The task in this entry is to find, among 14 crystals of three elements, one whose effective hole mass is 0.272 mₑ within 0.050 mₑ. Each candidate is calculated separately with r2SCAN+D4 in the unnamed plane-wave code.

The minimum direct gap of each candidate is known from earlier calculations and is listed below.

```
candidate          minimum direct gap (eV)
In3AsP2 (I-4m2)                       0.74
Sr3Al2O6 (I4/mmm)                     2.78
TeH8C13 (P2/c)                        2.43
BaLi2Si4 (Ima2)                       1.28
Al4Se3S (P3m1)                        2.74
In2SeS (R3m)                          1.03
GaAlSb2 (Pmn2_1)                      1.22
Rb4Br3Cl (Im-3m)                      5.04
Mg5SeS4 (R3m)                         3.46
SrCd2O3 (Immm)                        1.16
Cd5SeS4 (R3m)                         1.21
Ag2SO4 (Fddd)                         1.96
In2AsP (I-42d)                        0.60
Bi4SeS5 (Pm)                          0.96
```

I choose candidates with the help of earlier results for crystals of three elements: in these, the minimum direct gap and the effective hole mass mostly rise together, so a larger minimum direct gap points to a larger effective hole mass.

I start with SrCd2O3 and obtain 1.087 mₑ. Too high. I therefore pick In2AsP, whose minimum direct gap is smaller at 0.60 eV, and obtain 0.106 mₑ. The linear estimate through the last two points is a minimum direct gap of 0.69 eV. The nearest candidate still open is In3AsP2, with 0.74 eV. The result is 0.127 mₑ. Too low. I therefore pick In2SeS, whose minimum direct gap is larger at 1.03 eV, and obtain 0.292 mₑ. So this is the crystal the search was meant to find.